Control of mean nearest-neighbour distance in TiNi9Mo2 (R3m) by strain along [0001] under uniaxial stress

The task is to find the strain along [0001] under uniaxial stress at which TiNi9Mo2 (R3m) has a mean nearest-neighbour distance of 2.524 Å, to within 0.001 Å. Calculations with EAM, run in LAMMPS, are used for this. For this question, the available settings are -1, -0.5, 0, +0.5 and +1 % only.

At 0 %, the starting point, the result is 2.528 Å.
So far the value is too high. It is known that stretching a crystal usually moves its atoms apart. The search therefore moves to −1 %, with the result 2.520 Å.
A linear estimate gives about −0.50 %. The next run uses the nearest available setting, −0.5 %, and yields 2.524 Å.
The target is reached within the tolerance after three runs, and the search ends here.